For Al3GaIn2N6 (P3m1), the pressure required to bring the lattice parameter c to 16.080 Å, within 0.010 Å, was established by a series of PBE calculations with the unnamed code. Only the settings 0, 2.5, 5 and 10 GPa could be sampled in the calculations.

At 0 GPa, a value of 16.149 Å was obtained. The value obtained so far was too high. Since pressure usually shortens the lattice parameters, the search moved to 5 GPa, which gave 16.009 Å. Linear estimation from the last two runs gives approximately 2.5 GPa. The calculation was therefore performed at 2.5 GPa, the nearest setting available, and gave 16.077 Å. Agreement within the tolerance was thereby reached after three runs, and the search was ended.

The following table collects every run described in this section, in the sequence in which it was carried out.

| pressure (GPa) | c (Å) |
|---|---|
| 0 | 16.149 |
| 5 | 16.009 |
| 2.5 | 16.077 |